A target formation energy among crystals of space group Pmm2

Among 10 crystals of space group Pmm2, the aim is to find one with a formation energy of -2.34 eV/atom, within 0.10 eV/atom. The formation energy is calculated with PBEsol in Quantum ESPRESSO, one candidate at a time.

The candidates and their known mean atomic masses are listed below.

| candidate | mean atomic mass (u) |
|---|---|
| Sr2TaBiO6 | 66.12 |
| Ag2AuPd | 129.78 |
| NbAlPb2O6 | 63.03 |
| LiZr2BiO6 | 49.44 |
| HfW2SiO10 | 52.45 |
| VMnNi6 | 57.25 |
| MnFeNi3Pd3 | 75.77 |
| Al4As3P | 45.46 |
| Fe2Ni3Pt3 | 109.13 |
| VCr2MoN4 | 38.36 |

Earlier work on crystals of space group Pmm2 links the mean atomic mass to the formation energy. Where the mean atomic mass is higher, the formation energy is mostly higher as well. This guides the selection. First, Fe2Ni3Pt3 is examined. Its formation energy is -0.15 eV/atom. Since the result is too high, a candidate with a lower mean atomic mass is chosen. HfW2SiO10 has a mean atomic mass of 52.45 u and gives -2.37 eV/atom. It meets the target of -2.34 eV/atom within the tolerance. The search ends after two runs.